### Adjustment of biaxial strain in its plane to reach a specified mean nearest-neighbour distance for GeSn2Se6 (single layer)

The biaxial strain in its plane required for the mean nearest-neighbour distance of GeSn2Se6 (single layer) to reach 2.6320 Å, within a tolerance of 0.0010 Å, is located by a series of PET-MAD-S 1.6 runs in UPET. Only the settings -1, -0.5, 0, +0.5 and +1 % were accessible to the calculations.

An initial run at +0.5 % yields 2.6420 Å. Because stretching a crystal usually moves its atoms apart and the current value was too high, −0.5 % was chosen for the next run, giving 2.6321 Å. With this value, the target of 2.6320 Å is reached within the tolerance after two runs, and the search was stopped.